## Tuning the lattice parameter a of Sr2CaMoO6 (Fm-3m) by adjusting the pressure

Our target is a lattice parameter a of 8.2214 Å for Sr2CaMoO6 (Fm-3m), within 0.0050 Å, and the setting to vary is the pressure. Each run is a PET-OMat-S calculation in UPET 0.3.1. Only certain settings are open to the calculations here, namely 0, 1.5, 3 and 4.5 GPa.

A first calculation at 3 GPa comes out at 8.2550 Å. So far the value is too high. Since pressure usually shortens the lattice parameters, the next setting to try is 4.5 GPa, which gives 8.2231 Å. That lies within the tolerance, and no further runs are needed.